The question here: at what pressure does the change in volume per atom of AlIn4P5 (Imm2) reach -4.12 %, within 0.50 %? We answer it with PBEsol calculations in CP2K. In this set of calculations, runs are possible at 2, 4, 6 and 8 GPa and nowhere in between.

Our first calculation is at 8 GPa, and it gives -8.98 %.
We started at the edge of the range and landed too low. From here the search can only go one way, so we try 6 GPa. This gives -7.11 %.
A linear estimate from the last two points puts the target near 2.8 GPa, so we run at 2 GPa, the closest setting, and get -2.69 %.
A straight line through the last two runs reaches the target at about 3.3 GPa. The nearest available setting is 4 GPa, and it gives -5.03 %.
There is no setting that meets the target. It lies between the results for 2 GPa and 4 GPa, and neither is close enough. We keep 4 GPa as the closest, with -5.03 %, and note that a linear interpolation gives about 3.2 GPa for -4.12 %.